**Finding the biaxial strain in the (110) plane that gives BeO (zinc blende) a target mean nearest-neighbour distance**

We look for the biaxial strain in the (110) plane at which BeO (zinc blende) has a mean nearest-neighbour distance of 1.6276 Å, within 0.0010 Å, and run MS2 calculations in VASP 6.6.1 to find it. The data set contains runs at -1, 0, +1 and +2 % only.

Starting at +1 %, the calculation gives 1.6448 Å. So far the result is too high. Because stretching a crystal usually moves its atoms apart, the next run uses -1 % and obtains 1.6277 Å. The target, 1.6276 Å, is reached within the tolerance, and the search stops.